We look for the strain along [010] under uniaxial stress that brings the volume per atom of Si3Ge4Sn (Amm2) to 24.00 Å³, to within 0.02 Å³, calculating with GFN1-xTB in tblite. Calculations were possible only at -1.2, 0, +1.2 and +2.4 %.

Our first run is at 0 %, and it comes out at 24.13 Å³.

The value so far is too high. Since stretching a crystal usually gives it more volume, the next setting should lie on the side that corrects this, so we try -1.2 %, which gives 24.01 Å³. That meets the target: at -1.2 % the value is 24.01 Å³, after two runs in total.